The aim is to find the pressure at which the change in volume per atom of Si3GeSnC3 (P3m1) reaches -2.15 %, to within 0.20 %. This is answered with GFN1-xTB calculations in tblite 0.8.0. Runs may be carried out at 3, 6, 9 and 12 GPa, and at no other settings.

The first run, at 6 GPa, gives -3.85 %. That is too low, but which way to go is not yet known from one run. A trial at 3 GPa gives -2.03 %. This falls within tolerance, so the search is complete after two runs.